For NbN (WC type), the biaxial strain in the (10-10) plane was sought at which the volume per atom equalled 10.32 Å³ to within 0.04 Å³. The runs used PBEsol in VASP 6.6.1. Calculations could be carried out only at -2.4, -1.2, 0, +1.2 and +2.4 %.

A first calculation was made at 0 %. The result was 10.64 Å³.

Because stretching a crystal usually gives it more volume, a result that was too high indicated which side to search next. The workflow ran −1.2 % and obtained 10.47 Å³.

Following a straight line through the last two points, the target was expected at about −2.3 %. The next run, at −2.4 %, gave 10.29 Å³.

This met the tolerance, and no further runs were needed. In total, three runs were made.

The table below lists every run described above, in the order in which it was carried out.

\begin{tabular}{lr}
\hline
strain (\%) & volume per atom (Å³) \\
\hline
0 & 10.64 \\
-1.2 & 10.47 \\
-2.4 & 10.29 \\
\hline
\end{tabular}